A maximum gap near the Fermi level of 0.84 eV, to within 0.10 eV, is sought among 13 point defects in crystals that contain silicon. One candidate at a time is calculated with PBE in Quantum ESPRESSO.

Values of the change in volume per atom are available for all candidates from earlier calculations. They are set out in the following table.

```
candidate	crystal structure	defect	change in volume (%)
Si3Ge3N8	Pm	O-doped, cell of 28 atoms	1.88
SiGeO4	Cc	16.7% Al	2.54
Si2GeN4	Pm	8.33% Sb	3.11
SiGe3O8	Cmmm	Sb-doped, cell of 48 atoms	4.39
Y2Si3N4O3	P-42_1m	Al-doped, cell of 48 atoms	1.27
Ti2Pt2SiGe	P-4m2	P-doped, cell of 24 atoms	-0.67
SiC	P6_3mc	P-doped, cell of 48 atoms	2.44
Si5Ge	P3m1	P-doped, cell of 36 atoms	-0.73
Hf3Si3N8	R3	C-doped, cell of 28 atoms	-0.10
SiO2	P4_12_12	25% Sb	9.30
Si2GeC3	P3m1	Ga-doped, cell of 24 atoms	1.24
SiGe2PbO8	C2	12.5% N	1.57
SiGeN2O	Cm	Al-doped, cell of 30 atoms	2.61
```

For point defects in crystals that contain silicon, a larger maximum gap near the Fermi level has mostly been found together with a larger change in volume per atom in earlier results, and candidates are chosen on this basis. A first calculation is made for SiGeO4 with 16.7% Al, giving 3.91 eV. Too high a value calls for a smaller change in volume per atom, and P-doped Si5Ge, with -0.73 %, is calculated next, yielding 0.32 eV. A straight line through the last two results puts the target at a change in volume per atom of about -0.26 %. Of the candidates left, C-doped Hf3Si3N8 comes nearest, at -0.10 %. It gives 1.56 eV. A straight line through the last two results puts the target at a change in volume per atom of about -0.47 %. Of the remaining candidates, P-doped Ti2Pt2SiGe comes nearest (-0.67 %) and gives 0.87 eV. This crystal is accordingly taken as the one that was looked for, and no further crystals are examined.